Suppose we need SiGe7 (Cmm2) with a density of 4.80 g/cm³, within 0.01 g/cm³. Which biaxial strain in the (001) plane achieves this? Calculations with PBEsol in GPAW 26.7.0 will tell. Calculations are available only at the following settings: -1, 0, +1 and +2 %.

The first run, at 0 %, gives 4.94 g/cm³.

Recall that stretching a crystal usually lowers its density. The value so far being too high, the next run takes +2 %, and the result is 4.79 g/cm³. With this result inside the tolerance, the search ends after two runs.